# Locating, among crystals that contain tantalum, a crystal of given Young's modulus

Among 11 crystals that contain tantalum, I looked for one with a Young's modulus of 184 GPa within 10 GPa, calculating the Young's modulus with PET-OMat-S in UPET for one candidate at a time.

From earlier calculations, I compiled the formation energy of all candidates, as listed below.

```
candidate          formation energy (eV/atom)
Ta2NbP3 (P-62c)                         -0.35
Ta2CoMo (Heusler)                       -0.13
Ta4Nb2CN5 (Pm)                          -1.02
HfTa3C4 (Pmmm)                          -0.75
ZrTa3C4 (Pmmm)                          -0.73
Ta3V3Sb2 (Pmm2)                         -0.08
Ta2WC3 (Cmcm)                           -0.33
TaNb2C3 (Amm2)                          -0.17
TiTa2VC4 (Pmmm)                         -0.67
TaW2Si3Ge3 (I4mm)                       -0.16
ZrTa4N5 (P-6m2)                         -1.25
```

Earlier results for crystals that contain tantalum show that those with a higher formation energy mostly have a lower Young's modulus. I used this trend to guide the choice of candidates.

My first calculation was for Ta4Nb2CN5, giving 426 GPa.

With the result too high, I selected Ta2WC3, which has a higher formation energy of -0.33 eV/atom. It yielded 461 GPa.

With Ta2WC3, the value went the wrong way, despite the rule of thumb. I conclude that the formation energy is not all that counts, and I continued with the remaining candidates. With the result too high, I selected Ta3V3Sb2, which has a higher formation energy of -0.08 eV/atom. It yielded 183 GPa.

This agrees with 184 GPa within the tolerance, so no further candidates needed to be examined.